Required share of Zr replaced by Hf for a given lattice parameter b of ZrPb2 (P2_1/m)

For ZrPb2 (P2_1/m) I looked for the share of Zr replaced by Hf that gives a lattice parameter b of 4.3766 Å, accepting a deviation of up to 0.0030 Å. The calculations were done with PBEsol in the unnamed code. My runs are limited to 0, 25, 50, 75 and 100 %.

The first run, at 100 %, gives 4.4050 Å. The first run was at the end of the setting range, and its value was too high. With only one direction left, I moved to 75 %, which gave 4.3923 Å. A linear estimate from the last two points puts the target near 44 %. I ran the closest setting, 50 %, and got 4.3769 Å. That meets the target within tolerance. I ended the search after three runs.